The aim is to find the biaxial strain in the (0001) plane at which the strain normal to the plane of Zn3Cd2Se2S3 (R3m) reaches -0.67 %, within 0.10 %. This is determined by calculations with LDA in VASP 6.6.1. Calculations are available only at the following settings: -1.6, -0.8, +0.8 and +1.6 %.

Starting at +1.6 %, the value obtained is -1.19 %. With the value too low, the relation that a crystal that is stretched in a plane usually gets thinner across it determines the side on which to continue. The run at -0.8 % returns 0.60 %.

On a linear estimate from the last two runs, the target lies near +0.90 %. The closest setting available is +0.8 %, and the result there is -0.60 %. This result is within the tolerance, and the search ends after three runs.